Target: band gap of MgBe2P2 (P-3m1) equal to 0.308 eV within 0.010 eV, varying strain along [11-20] under uniaxial stress. Method PBEsol, code FLEUR. Geometries come from an earlier relaxation with LDA. The setting can only take the values -2.4, -1.6, -0.8 and 0 %.

The initial calculation at 0 % gives 0.541 eV. Result of the first run is too high, and it was taken at the outermost setting. The search therefore continues on the only side left, with -0.8 %, giving 0.467 eV.

From a linear estimate the target lies at about -2.52 %, so next is -2.4 %, the closest available. It gives 0.306 eV. This meets the target within the tolerance. Total: three runs.